We look among 9 crystals of space group R3m that contain phosphorus for one with a transverse speed of sound of 2.8 km/s, within 0.1 km/s. The transverse speed of sound is calculated for one candidate at a time, with GFN1-xTB in tblite 0.8.0.

For each candidate, the known mean atomic mass is given below.

| candidate | mean atomic mass (u) |
|---|---|
| Al2In3As3P2 | 68.5 |
| AlInP2 | 50.9 |
| Al2GaIn2P5 | 50.8 |
| Al3In2P5 | 46.5 |
| B2PN | 16.7 |
| AlGa2In2P5 | 55.1 |
| GaIn6P7 | 69.7 |
| Al2Ga2BP5 | 35.9 |
| AlGa4As4P | 63.7 |

This trend holds for crystals of space group R3m that contain phosphorus in earlier results: a higher mean atomic mass mostly means a lower transverse speed of sound. It guides the next choice.

The search begins with Al3In2P5, which gives 3.0 km/s. Since the value is too high, we try Al2GaIn2P5. Its mean atomic mass of 50.8 u is higher. The result is 3.0 km/s. This is too high, so a crystal with a higher mean atomic mass is next: AlInP2, with 50.9 u. It gives 2.9 km/s. The tolerance is met. The search is complete after three runs.